**What biaxial strain in the (0001) plane brings MnSnO3 (R-3) to the wanted minimum direct gap**

At which biaxial strain in the (0001) plane does the minimum direct gap of MnSnO3 (R-3) reach 1.72 eV, within 0.01 eV? Calculations with mBJ in VASP answer this. These calculations use structures that had already been relaxed with PBE. We are restricted to runs at -3, -1.5, 0, +1.5 and +3 %.

The search begins with a run at 0 %, which gives 1.66 eV. Since the result is too low and one point alone does not give a direction, a second run follows at +3 %. The result is 1.48 eV.

A linear estimate based on the last two runs gives about -1.0 %. Running at the nearest setting, -1.5 %, yields 1.72 eV. No more runs are needed, since this result is within the tolerance of the target.